The biaxial strain in the (11-20) plane at which MgZn3O4 (P3m1) attains a mean nearest-neighbour distance of 1.963 Å, within 0.001 Å, is sought through calculations with PBEsol in the unnamed plane-wave code. Values exist only at -2.4, -1.2, 0, +1.2 and +2.4 %, with no intermediate settings.

The first run, at +1.2 %, gives 1.977 Å. It is known that stretching a crystal usually moves its atoms apart. As the value obtained so far is too high, −1.2 % is chosen next and yields 1.964 Å. This is within the tolerance of the target, and the search ends.